Search among crystals that contain oxygen for a given elastic constant C12

Which of 14 crystals that contain oxygen has an elastic constant C12 of 114.4 GPa, within 5.0 GPa? The elastic constant C12 is calculated with PBEsol in VASP 6.6.1, one candidate at a time. The following table lists the volume per atom for every candidate, taken from earlier calculations.

```
candidate           volume per atom (Å³)
InAgO2 (R-3m)                       14.7
BaNaZr2O6 (P4/mmm)                  14.4
KCu3O2 (R-3m)                       16.3
LiSnBO4 (I-4)                       11.1
KCoO2 (R-3m)                        10.9
Cs3AgO (P6_3/mmc)                   38.6
Ca4As2O (I4/mmm)                    22.2
CsNaI2O8 (R-3m)                     18.4
LiCoO2 (R-3m)                        7.9
GaSiO3 (P-31m)                      11.5
Li2TaCo3O8 (R-3m)                    9.5
NaCoO2 (R-3m)                        9.3
Na3IO (Pm-3m)                       20.4
Ba2TiSiO6 (Fm-3m)                   11.6
```

For crystals that contain oxygen, earlier results link a larger volume per atom to a lower elastic constant C12 in most cases. The choice of the next candidate follows this trend.

Starting with CsNaI2O8, the result is 8.9 GPa. To raise the result, a crystal with a smaller volume per atom is taken: LiCoO2 (7.9 Å³). Its result is 113.9 GPa. This crystal meets the target of 114.4 GPa within the tolerance and is the one that was looked for.